To find where the density of InN (wurtzite) equals 7.12 g/cm³ within 0.02 g/cm³, we vary the biaxial strain in the (10-10) plane and calculate each setting with PBEsol in Quantum ESPRESSO. We compute this quantity only at -4.5, -3, -1.5 and 0 %.

We start at 0 % and obtain 6.89 g/cm³. With the current value too low, we turn to -1.5 %, because stretching a crystal usually lowers its density. This run yields 7.00 g/cm³. The straight line through the two most recent points crosses the target at roughly -3.1 %. Running at -3 %, as close as the settings allow, gives 7.12 g/cm³. The result meets the tolerance, and no further runs are needed.